To find which of 15 crystals that contain aluminium has an effective electron mass of 0.059 mₑ, within 0.010 mₑ, we run r2SCAN calculations in GPAW 26.7.0 on one candidate at a time. All structures had first been relaxed with a separate method, PBEsol.

Each candidate's minimum direct gap is known from earlier calculations and is shown below.

\begin{tabular}{lr}
\hline
candidate & minimum direct gap (eV) \\
\hline
AlGa2InAs4 (Pm) & 1.036 \\
AlGaIn4P6 (Cm) & 1.498 \\
LuAl2GaO6 (R3) & 4.790 \\
Al2Ga5InN8 (I-4m2) & 2.282 \\
Al2GaN3 (P-3m1) & 4.745 \\
AlGaPN (Pmc2\_1) & 0.674 \\
ScAl2GaO6 (R3) & 5.215 \\
Lu2AlGaS5O (Cm) & 1.384 \\
Al2SbAs (P3m1) & 0.779 \\
Al2AsP (R3m) & 2.624 \\
Al2AgAuS4 (P222\_1) & 1.770 \\
Al2PN (Cm) & 1.030 \\
Na2LiAlH6 (Fm-3m) & 3.495 \\
AlAgAs2P2 (C2) & 1.458 \\
Al2HgTe4 (I-4) & 1.655 \\
\hline
\end{tabular}

For crystals that contain aluminium, earlier results suggest that the effective electron mass is mostly larger when the minimum direct gap is larger. We let this guide the search.

The first candidate is Al2GaN3, with an effective electron mass of 0.364 mₑ. To come down, we choose AlGa2InAs4, whose minimum direct gap is smaller, at 1.036 eV. Its result is 0.062 mₑ. This is the crystal we were looking for.